Finding a chosen minimum direct gap in one of the crystals of space group P-4m2

Candidates: 12 crystals of space group P-4m2. Wanted: a minimum direct gap of 2.943 eV, tolerance 0.080 eV. The minimum direct gap is computed candidate by candidate with AM05 in VASP.

Known mean nearest-neighbour distances from earlier calculations, listed by candidate:

| candidate | mean nearest-neighbour distance (Å) |
|---|---|
| YTaO4 | 2.093 |
| SiGe3 | 2.429 |
| NbAlO4 | 1.899 |
| ScAlN2 | 1.968 |
| AlBN2 | 1.692 |
| RbYCdN2 | 2.474 |
| LaTaO4 | 2.154 |
| NbGaO4 | 1.924 |
| CsYCdN2 | 2.499 |
| Ti2Pt2SiGe | 2.536 |
| KYCdN2 | 2.452 |
| LuNbO4 | 2.062 |

Guide for this search: among crystals of space group P-4m2, those with a larger mean nearest-neighbour distance mostly have a smaller minimum direct gap. This comes from earlier results.

Starting candidate: NbAlO4, with 2.221 eV.

That is too low. Next comes a crystal with a smaller mean nearest-neighbour distance: AlBN2, at 1.692 Å. It gives 2.934 eV.

This is the crystal that was looked for. The search ends here.